I tried to determine the share of S replaced by Te at which Zn6SeS5 (P-4m2) reaches a lattice parameter c of 17.5102 Å, allowing a deviation of 0.0900 Å. All runs were done with PBEsol in the unnamed plane-wave code. The settings available to me were 0, 40, 60, 80 and 100 %, and no others.

For a starting point I chose 0 %. This gave 16.1911 Å. I began with the extreme setting, but the value it gave was too low. All remaining settings lay on one side of it. With 40 % I obtained 16.7983 Å. Using the last two runs for a linear estimate, I expected the target at roughly 87 %. At 80 %, the closest setting I had, the result was 17.5273 Å. The result is within the tolerance, which ended the search after three runs.

I have collected every run in the following table, keeping the order in which they were done.

```
share replaced (%)	c (Å)
0	16.1911
40	16.7983
80	17.5273
```